A search over the biaxial strain in the (10-10) plane for a wanted minimum direct gap of AlAs (wurtzite)

At which biaxial strain in the (10-10) plane does the minimum direct gap of AlAs (wurtzite) reach 1.599 eV, within 0.020 eV? This is answered by calculations with PBEsol in Quantum ESPRESSO. Calculations are available only at the following settings: -3, -2, -1 and 0 %.

At 0 %, the starting point, the calculation gives 1.685 eV. The value obtained at the extreme setting used first is too high. This leaves only the settings on one side to be examined, beginning with −2 %, for which the calculation gives 1.495 eV. A straight line through the last two runs reaches the target at about −0.9 %. The nearest available setting is −1 %, which gives 1.603 eV. With this the target of 1.599 eV is met within the tolerance, and the search is complete.